Out of 10 crystals that contain antimony, we look for one with a density of states near the Fermi level of 0.345 states/eV per atom, within 0.020 states/eV per atom, and compute the density of states near the Fermi level one candidate at a time with PBE+D3 in GPAW. The structures we start from come out of an earlier relaxation with PBE, not with the method used here.

We already know the mean atomic mass of every candidate, so we list it here:

```
candidate,mean atomic mass (u)
Ba2AlSb (Amm2),105.85
GaInSbAs (R3m),95.31
GaInSbP (R3m),84.32
In2SbN (P3m1),91.35
Ga3InSb2P2 (Pm),78.68
InB3Sb2P2 (Pm),56.59
GaInSbAs3 (P3m1),88.51
In2SbAs3 (P-6m2),96.03
AuSbTe2 (R3m),143.48
Ga2SbP (P3m1),73.05
```

Here the mean atomic mass helps us. For crystals that contain antimony, earlier results show that a higher mean atomic mass mostly means a higher density of states near the Fermi level, so we pick candidates accordingly. The first candidate is Ga2SbP, which gives 0.053 states/eV per atom. Too low. We move to a higher mean atomic mass and take Ba2AlSb, whose mean atomic mass is 105.85 u. It gives 0.591 states/eV per atom. A straight line through the last two results puts the target at a mean atomic mass of about 90.85 u. Of the crystals left, In2SbN comes nearest, at 91.35 u, and gives 0.358 states/eV per atom. So this is the crystal we are looking for, and we stop after three runs.